This workflow searches 11 crystals of space group Pm for one whose formation energy equals −2.55 eV/atom to within 0.10 eV/atom, calculating candidates one after another with MACE-MPA-0 in MACE.

Each candidate's mean nearest-neighbour distance has been calculated before, and the table below summarizes these results.

```
candidate     mean nearest-neighbour distance (Å)
ZrHf2Pb3O9                                 2.1318
Na2TaNbO6                                  2.0498
CoNi2AuGe4                                 2.3921
BaSrIn2As2                                 2.9474
Sc2AlGaCd2O8                               2.0085
LiAl2FeNi2                                 2.4454
TiPt7Si8                                   2.4414
Pd2Pt2SiGe3                                2.4879
Ge3Sn4Pb                                   2.6418
MgZnCd2O4                                  2.0482
Ni3Ag3Sn2                                  2.6249
```

For crystals of space group Pm, a larger mean nearest-neighbour distance has mostly been found together with a higher formation energy in earlier results. The search uses this to decide which candidate to calculate next.

The first candidate is BaSrIn2As2, whose formation energy comes out as −0.69 eV/atom.

With the last result too high, LiAl2FeNi2 is chosen next for its smaller mean nearest-neighbour distance of 2.4454 Å. Its calculation gives −0.33 eV/atom.

Against the rule of thumb, the result for LiAl2FeNi2 lies further from the target than before, so the mean nearest-neighbour distance does not account for everything. The search proceeds. Since the result lies above the target, a crystal with a smaller mean nearest-neighbour distance is taken next: Sc2AlGaCd2O8, at 2.0085 Å, which gives −2.53 eV/atom.

This crystal is therefore the one the search was looking for, and the search ends after three runs.